# Search over strain along [110] under uniaxial stress for a chosen transverse strain of ZnPtTeSe (P4/mmm)

The question is at which strain along [110] under uniaxial stress the transverse strain of ZnPtTeSe (P4/mmm) reaches −0.491 %, within 0.050 %. This is answered by calculations with PBEsol in the unnamed code. Only a fixed set of settings can be used for the runs, namely -2.4, -1.2, +1.2 and +2.4 %.

The first run, at +1.2 %, gives −0.240 %.
The value so far is too high. Since a crystal that is stretched in one direction usually shrinks across it, the next run uses +2.4 %, which gives −0.456 %.
The result is close enough to the target of −0.491 %, and two runs were needed in total.